# Al4C3 (R-3m): adjusting share of Al replaced by Ga to obtain a required band gap

The band gap of Al4C3 (R-3m) is to be brought to 0.880 eV, within 0.050 eV, by adjusting the share of Al replaced by Ga. All runs use HLE16 in VASP 6.6.1. The crystal structures had been relaxed beforehand with r2SCAN. Results can be obtained at 0, 25, 62.5, 87.5 and 100 %. Intermediate or additional settings are not available.

At 0 %, the initial calculation yields 1.780 eV. An extreme setting was used for the first run, and the resulting value exceeded the target. The remaining settings all lie on one side of it. Of these, 62.5 % came next and gave 0.999 eV. The change was in the right direction but insufficient. Continuing to 100 % yields 0.748 eV. The straight line through the previous two results meets the target at about 80 %. Taking the nearest available setting, 87.5 %, the value obtained is 0.863 eV. This lies within the tolerance, and the search ends here.

All runs are summarised in the following table in chronological order.

| share replaced (%) | band gap (eV) |
|---|---|
| 0 | 1.780 |
| 62.5 | 0.999 |
| 100 | 0.748 |
| 87.5 | 0.863 |